Screening of crystals of the CsCl type for a target lattice parameter a

Among 13 crystals of the CsCl type, a crystal with a lattice parameter a of 4.245 Å within 0.040 Å is sought. The lattice parameter a is calculated for one candidate at a time, with PET-MAD-S 1.6 in UPET.

The table below lists the known mean atomic mass of each candidate.

| candidate | mean atomic mass (u) |
|---|---|
| MgNi | 41.5 |
| SrTl | 146.0 |
| InS | 73.4 |
| CsAu | 164.9 |
| RbAu | 141.2 |
| MgTl | 114.3 |
| ZrRu | 96.1 |
| PdBi | 157.7 |
| WMo | 139.9 |
| CaTl | 122.2 |
| LiAu | 102.0 |
| HfCu | 121.0 |
| YHg | 144.7 |

A trend is known from earlier results for crystals of the CsCl type: a higher mean atomic mass mostly goes with a larger lattice parameter a. It is applied here to guide the choice.

1. The first candidate is RbAu, with a calculated lattice parameter a of 4.069 Å.
2. A higher mean atomic mass is sought because the last value is too low. The candidate CsAu (164.9 u) is taken and gives 4.255 Å.

This crystal is therefore the one sought, and the search ends after two runs.